Here the question is which of 13 crystals that contain aluminium gives an effective hole mass of 0.286 mₑ. A deviation of 0.020 mₑ is allowed. The effective hole mass is calculated candidate by candidate, using PBEsol in VASP.

Earlier calculations give the minimum direct gap of each candidate. The table lists them.

| candidate | minimum direct gap (eV) |
|---|---|
| AlGa2SbP2 (I-4m2) | 0.469 |
| AlGaS3 (R-3c) | 1.400 |
| Al5As4P (R3m) | 1.974 |
| AlGaIn2P4 (Pm) | 1.121 |
| ScAlIn2N4 (C2/m) | 1.815 |
| AlAgS2 (I-42d) | 1.832 |
| Al2GaAsP2 (I-4m2) | 1.608 |
| AlInS3 (R3c) | 1.733 |
| CaAlSbO (P6_3mc) | 1.292 |
| AlGa5In2N8 (Cm) | 1.152 |
| LaAlSe3 (R-3c) | 0.633 |
| Al2GaInN4 (P-42m) | 1.890 |
| LaAlO3 (P2_1/m) | 4.339 |

Earlier results for crystals that contain aluminium show a trend. Those with a larger minimum direct gap mostly have a larger effective hole mass. This guides the choice.

The first calculation is for AlGa5In2N8. It gives an effective hole mass of 0.431 mₑ. The value is too high. The next crystal, LaAlSe3, has a smaller minimum direct gap: 0.633 eV. It gives 0.303 mₑ. This is the crystal we were looking for.